Choosing the pressure that gives Li3P (P6_3/mmc) a target mean nearest-neighbour distance

We want the pressure that brings the mean nearest-neighbour distance of Li3P (P6_3/mmc) to 2.285 Å, with a tolerance of 0.008 Å. To find it, we run calculations with LDA in ABINIT 10.8.3 at several settings. Only the settings 0, 3, 6, 9 and 12 GPa are open to us, so we work with these.

The first run, at 0 GPa, gives 2.416 Å. With the result too high, we use a piece of physics: pressure usually brings the atoms closer together. That puts the next setting at 6 GPa, and the calculation gives 2.321 Å. The last two runs define a straight line that meets the target at around 8.3 GPa. At 9 GPa, the closest setting, we get 2.284 Å. The run at 9 GPa gives 2.284 Å, which meets the target of 2.285 Å. In all, the search needed three runs.